## Searching crystals of space group Cmmm for a given transverse speed of sound

One at a time, 10 crystals of space group Cmmm are calculated with r2SCAN in the unnamed plane-wave code until one has a transverse speed of sound of 2.028 km/s, within 0.100 km/s.

Values of mean nearest-neighbour distance for the candidates come from earlier calculations and are given below.

```
candidate  mean nearest-neighbour distance (Å)
TiNbMo2                                  2.707
LaWO4                                    2.025
NbAl6W                                   2.691
NbMo                                     2.768
HfGeO4                                   1.931
WMo2O9                                   1.897
ZrGeO4                                   1.936
SnPb3Te4                                 3.231
TiGeO4                                   1.906
Ta3NbC4                                  2.225
```

Earlier results for crystals of space group Cmmm show that those with a larger mean nearest-neighbour distance mostly have a lower transverse speed of sound. This guides the choice here, though the rule is drawn from crystals of space group Cmmm only.

The first candidate is NbAl6W, with a transverse speed of sound of 4.154 km/s. Above the target, so the search moves to a larger mean nearest-neighbour distance. SnPb3Te4, with 3.231 Å, gives 1.896 km/s. Too low. The next candidate should have a smaller mean nearest-neighbour distance, so NbMo (2.768 Å) is tried. It gives 2.734 km/s. The search stops here without a result. The target was 2.028 km/s. Going by the rule and the values gathered, the mean nearest-neighbour distance should lie between 2.768 Å and 3.231 Å, yet no candidate still to be tried falls within those bounds. SnPb3Te4 came closest, at 1.896 km/s.